Among 15 films that contain antimony, I searched for the one whose minimum direct gap is 1.308 eV, with a tolerance of 0.080 eV. I calculated the minimum direct gap for each candidate in turn using PBEsol in Quantum ESPRESSO.

From earlier calculations, I already knew the mean nearest-neighbour distance of each candidate. These values are listed here:

| candidate | crystal structure | film | mean nearest-neighbour distance (Å) |
|---|---|---|---|
| AlIn2Sb3(11-20) | P3m1 | 9.1 Å | 2.7325 |
| Ca4SbAsO(100) | I4mm | 4.6 Å | 2.5178 |
| SrSb2O6(10-11) | P-31m | 7.0 Å | 2.0162 |
| Al3Sb2P(110) | Cmc2_1 | 12.5 Å | 2.4452 |
| GaIn2SbAs2(010) | Imm2 | 12.9 Å | 2.5517 |
| TlSn2SbO6(010) | Amm2 | 5.8 Å | 2.0201 |
| Al2InSbAs2(100) | Imm2 | 8.4 Å | 2.5104 |
| CaZn2Sb2(0001) | – | 8 Å, Zn at the surface | 2.8112 |
| B3Sb2As(100) | Imm2 | 7.2 Å | 2.1012 |
| IrSbTe(100) | Pca2_1 | 6.4 Å | 2.5838 |
| Sb4Te3Se3(110) | P-1 | 14.0 Å | 2.7567 |
| In5SbP4(100) | I-4m2 | 4.3 Å | 2.5131 |
| Ge2Sb2Te5(010) | Cm | 6.0 Å | 2.7357 |
| Li2NbSbO6(010) | Amm2 | 10.0 Å | 1.8916 |
| NaSbO3(100) | Pnma | 11.0 Å | 2.0210 |

My choice was guided by a trend in earlier results for films that contain antimony: those with a larger mean nearest-neighbour distance mostly have a smaller minimum direct gap. My first calculation was for Sb4Te3Se3(110), with a result of 0.355 eV. To bring the result up, I went to Al3Sb2P(110), which has a smaller mean nearest-neighbour distance (2.4452 Å). Its result was 1.286 eV. This crystal is the one I was looking for, so the search ended there.